Selecting from crystals of space group R-3m by volume per atom

Target: volume per atom of 20.8 Å³ ± 0.7 Å³ among 11 crystals of space group R-3m. Candidates are calculated one by one with AM05 in VASP 6.6.1.

The mean atomic mass is already known for every candidate:

| candidate | mean atomic mass (u) |
|---|---|
| AlInP2 | 50.9 |
| KLaO2 | 52.5 |
| Ti3Co4Cu | 55.4 |
| Y3GaN4 | 49.1 |
| ZnPbS2 | 84.2 |
| SiSn4 | 100.6 |
| Sb | 121.8 |
| CdPbS2 | 95.9 |
| AlPd | 66.7 |
| FeRu | 78.5 |
| CoPtO2 | 71.5 |

For crystals of space group R-3m, earlier results link mean atomic mass and volume per atom: where the mean atomic mass is higher, the volume per atom is mostly larger as well. This sets the order of the search.

Starting with AlInP2: 18.1 Å³.

The result is too low. Moving to a higher mean atomic mass, Ti3Co4Cu at 55.4 u gives 11.9 Å³.

The rule of thumb fails for Ti3Co4Cu: its result moved away from the target. So mean atomic mass is not the only factor. The search goes on. To bring the value up, ZnPbS2 is chosen for its higher mean atomic mass (84.2 u). Result: 20.4 Å³.

ZnPbS2 meets the target with 20.4 Å³.